## Finding a wanted maximum zone-centre phonon frequency without LO shift among crystals of space group F-43m

The search covers 12 crystals of space group F-43m for a maximum zone-centre phonon frequency without LO shift of 122.99 cm⁻¹, within 20.00 cm⁻¹. Each candidate is run separately with PET-OMat-S in UPET 0.3.1. Known mean atomic mass of the candidates:

```
candidate  mean atomic mass (u)
In2AuBi                   158.9
MnZnBe4                    26.1
CoRe2Si                   114.9
GdZnHgPt                  154.6
NaLiV4O8                   25.8
ErYCdHg                   142.3
NiCuAuSn                  109.5
RbNdMgHg                  113.7
MgTi4CoO8                  28.8
LuScGaAu                  121.7
GaCo4AuS8                  54.2
ScAlCdAu                   95.3
```

Earlier results for crystals of space group F-43m show that a higher mean atomic mass mostly goes with a lower maximum zone-centre phonon frequency without LO shift, which guides the choice. The search starts with NaLiV4O8, which gives 636.82 cm⁻¹. The result is too high. Next comes ErYCdHg, whose mean atomic mass is higher (142.3 u). It gives 119.14 cm⁻¹. That matches the target of 122.99 cm⁻¹, so this is the crystal sought, found after two runs.